**Which of the films that contain titanium reaches a target ionisation energy**

We search among 11 films that contain titanium for one with an ionisation energy of 4.683 eV within 0.090 eV, computing one candidate at a time with r2SCAN in the unnamed plane-wave code. The following table gives the mean nearest-neighbour distance of the candidates, as obtained in earlier calculations.

| candidate | crystal structure | film | mean nearest-neighbour distance (Å) |
|---|---|---|---|
| TiPtGe(110) | half-Heusler | 10.5 Å | 2.5208 |
| Sr2ZrTiO6(100) | I4/m | 8.5 Å | 2.0463 |
| TiSiC2(11-20) | P3m1 | 8.0 Å | 1.8960 |
| ThTi2O6(010) | C2/m | 7.6 Å | 1.8856 |
| MgTiO3(0001) | R-3 | 13.9 Å | 1.8913 |
| TiPdSi2(010) | Pmc2_1 | 4.8 Å | 2.4259 |
| LiLaTiO4(100) | P4/nmm | 9.4 Å | 2.0165 |
| TiO2(100) | Pbcn | 9.1 Å | 1.8377 |
| Sc2TiSiO7(010) | Cm | 13.0 Å | 1.7716 |
| Ti3Pb2O8(110) | C2/m | 16.0 Å | 1.9577 |
| TiS2(100) | Pca2_1 | 12.2 Å | 2.3305 |

Among films that contain titanium, a larger mean nearest-neighbour distance has mostly gone together with a lower ionisation energy in earlier results, and the search makes use of this.

We start with MgTiO3(0001). The calculation gives 6.007 eV. Too high. Next comes Sr2ZrTiO6(100), with a larger mean nearest-neighbour distance of 2.0463 Å. We obtain 6.261 eV. Against the rule of thumb, Sr2ZrTiO6(100) takes us further from the target, so the mean nearest-neighbour distance alone does not decide. The search goes on. Since the result is too high, we go to a larger mean nearest-neighbour distance: TiPdSi2(010), at 2.4259 Å, gives 4.745 eV. That is within the tolerance, so the search has found its crystal.